# Solving for thickness of a film with (110) faces: the ionisation energy of GaP (zinc blende)

The task: find the thickness of a film with (110) faces at which GaP (zinc blende) has an ionisation energy of 5.199 eV, to within 0.004 eV. We compute with RPBE in GPAW 26.7.0. All structures were relaxed with PBEsol before these calculations. Only 3.8, 7.7, 11.5 and 15.4 Å are available as settings for the runs.

At 7.7 Å, the first calculation yields 5.249 eV. That is too high, and one run does not show which way to go, so we try 15.4 Å. It gives 5.197 eV. We accept this result, since it falls within the tolerance around the target 5.199 eV. The search ends after two runs.